The search covers 12 crystals of space group Immm. Its aim is a formation energy of −1.640 eV/atom, within 0.080 eV/atom. Each step is one calculation with r2SCAN in the unnamed code.

The mean nearest-neighbour distance of every candidate is known from earlier calculations. It is listed below.

| candidate | mean nearest-neighbour distance (Å) |
|---|---|
| NiCu2 | 2.486 |
| Ba3LaBi2 | 3.582 |
| BaSrFe6O8 | 2.062 |
| Sc4AlN5 | 2.176 |
| InNiAu2Sn2 | 2.759 |
| Ba2SrCaO8 | 1.860 |
| Sc2InN3 | 2.238 |
| Lu2YN3 | 2.374 |
| Hf2GeSnO8 | 1.969 |
| ZrTi2C3 | 2.195 |
| AlRu3 | 2.515 |
| Ge3SnO8 | 1.898 |

Earlier results for crystals of space group Immm show a trend. Those with a larger mean nearest-neighbour distance mostly have a higher formation energy. This guides the choice of candidate.

The calculation for NiCu2 comes first. Its formation energy is 0.043 eV/atom. This is above the target. The next candidate should have a smaller mean nearest-neighbour distance. The choice is Ba2SrCaO8 (1.860 Å), which gives −2.014 eV/atom. If the last two results are joined by a straight line, the target corresponds to a mean nearest-neighbour distance of roughly 1.974 Å. Among those not yet calculated, Hf2GeSnO8 (1.969 Å) is nearest, and the result is −2.755 eV/atom. The result for Hf2GeSnO8 moved away from the target. This runs against the rule of thumb. So the mean nearest-neighbour distance is not all that counts. The search goes on. A result that is too low calls for a larger mean nearest-neighbour distance. The candidate Sc2InN3 has 2.238 Å. It yields −1.404 eV/atom. The last two results, joined by a straight line, suggest a mean nearest-neighbour distance of about 2.191 Å. Among those left, ZrTi2C3 (2.195 Å) is closest, and it gives −0.979 eV/atom. The step to ZrTi2C3 went the wrong way. The rule of thumb does not always hold. The mean nearest-neighbour distance is one factor among others. As the value is too high, I went on to BaSrFe6O8, whose mean nearest-neighbour distance of 2.062 Å is smaller. The calculation gives −1.672 eV/atom. This is the crystal sought. The search stops after six runs.